Task: find the strain along [0001] under uniaxial stress at which FeCoNi (P3m1) has a uniaxial stress of -4.3 GPa (tolerance 1.0 GPa). Calculations are run with SevenNet-l3i5 in SevenNet 0.13.0. Calculations can be carried out at -3, -1.5, +1.5 and +3 % and at no other settings.

The search begins at +1.5 %, which gives 5.4 GPa. The value so far is too high. Since more stretching needs more tensile stress, the next setting was taken on the side this indicates: -3 %, which gave -8.5 GPa. The linear estimate is about -1.6 %. Nearest setting: -1.5 %. Result: -4.8 GPa. This falls within the tolerance, so no further settings were tried.

All runs described above are listed below in the order in which they were carried out.

<table>
<tr><th>strain (%)</th><th>uniaxial stress (GPa)</th></tr>
<tr><td>1.5</td><td>5.4</td></tr>
<tr><td>-3</td><td>-8.5</td></tr>
<tr><td>-1.5</td><td>-4.8</td></tr>
</table>